The question is at what biaxial strain in the (001) plane the volume per atom of Zr3HfO8 (P-4m2) reaches 11.720 Å³, to within 0.020 Å³. It is answered by calculations with PET-OMat-S in UPET. Worth bearing in mind that runs are limited to 0, +0.5, +1 and +1.5 %.

A first calculation at +1 % comes out at 11.662 Å³. Because stretching a crystal usually gives it more volume, and the current value is too low, +1.5 % is the setting to try next. It gives 11.755 Å³. Closing this one unmatched. +1.5 % is the closest result (11.755 Å³), but like its neighbour it sits outside the tolerance. Since 11.720 Å³ lies between the results for +1 % and +1.5 %, a straight-line estimate puts it at about +1.31 %.